The density of Cs2NaMoF6 (Fm-3m) depends on the biaxial strain in the (111) plane. We look for the setting that gives 4.615 g/cm³, within 0.010 g/cm³. Each run uses PBE in the unnamed plane-wave code. Our data set gives results at -2.4, -1.2, 0, +1.2 and +2.4 % only.

Run one uses 0 % and yields 4.545 g/cm³.
Our current result is too low. Because stretching a crystal usually lowers its density, we choose -1.2 % next. That run gives 4.616 g/cm³.
This is close enough. We end the search here.